Which of 14 crystals that contain iridium had a density of states near the Fermi level of 0.33 states/eV per atom, within 0.05 states/eV per atom? To find out, we calculated the density of states near the Fermi level of one candidate at a time, using PBE in FLEUR MaX-R8.1. We did not relax the structures in this step. They had already been relaxed with r2SCAN.

To guide the search, we used the mean atomic mass, which was already known for all candidates. The table below gives it.

<table>
<tr><th>candidate</th><th>mean atomic mass (u)</th></tr>
<tr><td>CaIr2 (cubic Laves)</td><td>141.51</td></tr>
<tr><td>Pt6RhIr (P-6m2)</td><td>183.20</td></tr>
<tr><td>YIr2 (cubic Laves)</td><td>157.78</td></tr>
<tr><td>IrRuSiGe (P4mm)</td><td>98.50</td></tr>
<tr><td>VIrRuGe (P4mm)</td><td>104.22</td></tr>
<tr><td>Al3Ir (P6_3/mmc)</td><td>68.29</td></tr>
<tr><td>SrIr2 (cubic Laves)</td><td>157.35</td></tr>
<tr><td>Ti3Ir (Pm-3n)</td><td>83.96</td></tr>
<tr><td>AgPt2IrMo4 (Pmm2)</td><td>134.26</td></tr>
<tr><td>Cu2Ir (I4/mmm)</td><td>106.44</td></tr>
<tr><td>Al3Cu2Ir (Cmmm)</td><td>66.71</td></tr>
<tr><td>AlIr (R-3m)</td><td>109.60</td></tr>
<tr><td>Ir2B3 (C2/m)</td><td>83.37</td></tr>
<tr><td>IrRe3 (I4/mmm)</td><td>187.71</td></tr>
</table>

Our choice was guided by earlier results for crystals that contain iridium. In those, a higher mean atomic mass had mostly come with a higher density of states near the Fermi level.

1. The search started with VIrRuGe. The calculation gave 0.84 states/eV per atom.
2. Since the value was too high, the next candidate needed a lower mean atomic mass. We took Al3Cu2Ir (66.71 u), which gave 0.25 states/eV per atom.
3. We drew a straight line through the last two results. It reached the target at a mean atomic mass of about 71.80 u, so we took Al3Ir, the closest remaining candidate at 68.29 u. It gave 0.24 states/eV per atom.
4. The calculation for Al3Ir moved away from the target. This went against the rule of thumb, so the mean atomic mass did not tell the whole story. The search continued. Since the value was too low, the next candidate needed a higher mean atomic mass. We took Ti3Ir (83.96 u), which gave 1.38 states/eV per atom.
5. Using a linear estimate from the last two results, we expected the target at a mean atomic mass of about 69.53 u. Among the remaining candidates, Ir2B3 was nearest, at 83.37 u. It gave 0.31 states/eV per atom.

This crystal met the target of 0.33 states/eV per atom within the tolerance, so we stopped.